We are looking for a transverse speed of sound of 1.41 km/s, within 0.06 km/s, among 15 crystals of space group Pm. The transverse speed of sound is calculated for one crystal at a time, with SevenNet-l3i5 in SevenNet 0.13.0.

The table below gives the mean atomic mass of each candidate, which is known beforehand.

```
candidate     mean atomic mass (u)
GaInAsN                       68.4
Zn2Pb2Se3S                   101.8
NiPd2IrSi4                    72.0
LaLuY2O6                      58.8
Cu2Ir2W3Mo                   144.9
Mg3Zn3W2N8                    46.8
Ga4In4SbAs6P                  83.8
ZnCdCu2O4                     46.1
Ni2Pd2Si3Ge                   60.9
Mg3CdCu2Te6                   89.8
Mg3CdNi2Te6                   89.0
Ta2W2Si7Ge                    83.2
Mg2Zn5CdO8                    38.5
Ti4W3MoSi8                    66.5
Al5GaSb3As3                   66.2
```

This trend holds for crystals of space group Pm in earlier results: a higher mean atomic mass mostly comes with a lower transverse speed of sound. It helps us decide which candidate to try.

As a first try we take GaInAsN. The calculated transverse speed of sound is 1.96 km/s.

Too high a result points to a higher mean atomic mass, and Zn2Pb2Se3S, at 101.8 u, is calculated next, yielding 1.45 km/s.

This crystal meets the target, and we have found it after two runs.